At what pressure does the mean nearest-neighbour distance of NaAuRe2O8 (I-4) reach 1.851 Å, within 0.001 Å? Calculations with PBEsol in the unnamed plane-wave code answer this. Calculations can be done for 0, 1.5, 3, 4.5 and 6 GPa and for no other setting.

We start at 0 GPa and get 1.860 Å. So far the result is too high. We know that pressure usually brings the atoms closer together. That points to 1.5 GPa, which gives 1.857 Å. A straight line through the last two runs reaches the target near 4.5 GPa. The nearest available setting is 4.5 GPa, which gives 1.851 Å. This meets the target, 1.851 Å, within the tolerance. The search took three runs.